For YMnCo (Imma), we look for the biaxial strain in the (001) plane that brings the density to 7.321 g/cm³, within 0.010 g/cm³. Each run uses PBEsol in the unnamed plane-wave code. We can only run calculations at -2, -1, 0, +1 and +2 %, so those are the settings we have to work with.

We start at 0 % and get 7.391 g/cm³.

Right now we are too high. Here the physics helps: stretching a crystal usually lowers its density. That points us to +1 %, which gives 7.323 g/cm³. We now hit 7.321 g/cm³ within the tolerance, which finishes the search after two runs.